Which of these 10 films with (10-10) faces has an electron affinity of 4.17 eV, to within 0.06 eV? To find out, we calculate the electron affinity for one candidate at a time, using HSE06 in VASP. These calculations did not relax the structures themselves. The structures had already been relaxed with r2SCAN.

For each candidate, the band gap is already known from earlier calculations. The table that follows lists them.

\begin{tabular}{lrrr}
\hline
candidate & crystal structure & film & band gap (eV) \\
\hline
GaSb(10-10) & wurtzite & 14.9 Å & 1.030 \\
AlAs(10-10) & wurtzite & 10.4 Å & 2.260 \\
AlInCu2O4(10-10) & P-3m1 & 13.3 Å & 1.654 \\
Li2SnF6(10-10) & P-31m & 17.5 Å & 7.764 \\
BN(10-10) & wurtzite & 4.4 Å & 5.596 \\
ZnHgS2(10-10) & P6\_3mc & 10.2 Å & 1.657 \\
CdSe(10-10) & wurtzite & 15.2 Å & 1.916 \\
MgTe(10-10) & NiAs type & 14.5 Å & 1.933 \\
InN(10-10) & wurtzite & 12.3 Å & 0.876 \\
InSb(10-10) & wurtzite & 8.0 Å & 1.274 \\
\hline
\end{tabular}

When we choose among the candidates, a pattern from earlier results helps. In films with (10-10) faces, those with a larger band gap mostly have a smaller electron affinity.

1. We start with CdSe(10-10), whose electron affinity comes out as 4.33 eV.
2. The result is above the target. Moving to a larger band gap leads to AlAs(10-10), whose band gap is 2.260 eV. The calculation gives 3.53 eV.
3. Too low, so next comes MgTe(10-10) with a smaller band gap of 1.933 eV, giving 4.19 eV.

This lies close enough to 4.17 eV, so the search ends with this crystal after three runs.